A wanted density for ZrPt3Se8 (P2/m) by adjusting the pressure

At which pressure does the density of ZrPt3Se8 (P2/m) reach 8.790 g/cm³, within 0.040 g/cm³? Runs with PBE+D3(BJ) in VASP answer this. The available settings are 0, 2, 4 and 6 GPa. No other setting can be run.

Starting at 0 GPa, the result is 8.472 g/cm³. It is known that pressure raises the density. Because the current value is too low, the next run used 4 GPa and obtained 9.066 g/cm³.

By a straight line through the last two runs, the target lies at about 2.1 GPa. Taking the nearest setting, 2 GPa, the result is 8.810 g/cm³. Since the result is within the tolerance, the search ends.